## Control of density in AlInO3 (R3c) by biaxial strain in the (0001) plane

The task is to find the biaxial strain in the (0001) plane at which AlInO3 (R3c) has a density of 5.854 g/cm³, to within 0.006 g/cm³. Calculations with SevenNet-l3i5, run in SevenNet, are used for this. Runs can be carried out at 0, +0.5, +1 and +1.5 %, and at no other setting.

The search starts at 0 %. The result there is 5.969 g/cm³.

So far the value is too high. It is known that stretching a crystal usually lowers its density. The search therefore moves to +1 %, with the result 5.891 g/cm³.

A linear estimate gives about +1.47 %. The next run uses the nearest available setting, +1.5 %, and yields 5.853 g/cm³.

The result lies within the tolerance of the target value, and the search stops after three runs.

The table below lists all runs described above, in the order in which they were made.

```
strain (%)  density (g/cm³)
0                     5.969
1                     5.891
1.5                   5.853
```